At which thickness of a film with (110) faces does the density of states near the Fermi level of Mo (bcc) come to 0.965 states/eV per atom, to within 0.010 states/eV per atom? Calculations with PBE in VASP 6.6.1 are used to answer this. Calculations are available only at the following settings: 4.5, 8.9, 13.4 and 17.9 Å.

The search begins at 4.5 Å, where the result is 1.076 states/eV per atom.

At the extreme setting used first, the value was too high. This leaves only the settings on one side to be tried. The run at 13.4 Å gives 0.826 states/eV per atom.

Between 4.5 Å and 13.4 Å the value passes through the target, so a run at 8.9 Å is made in that interval. It returns 0.971 states/eV per atom.

With 0.971 states/eV per atom at 8.9 Å, the target is reached. The search required three runs.